The aim is a maximum gap near the Fermi level of 1.36 eV for Al5InAs6 (Cm), within 0.01 eV. The share of Al replaced by Zn required is searched for with LDA in SIESTA 5.4.2. The crystal structures had been relaxed beforehand with PBEsol. Calculations are available for 0, 6.67, 10 and 20 % only.

The first calculation, at 10 %, results in 1.30 eV. This is too low, and the direction of the required change is not known from one run, so a second run is made at 0 %. It gives 1.42 eV.

The target is estimated at about 5.0 % by a straight line through the last two points. A run at 6.67 %, the nearest available setting, gives 1.36 eV. The target is thus met within the tolerance after three runs.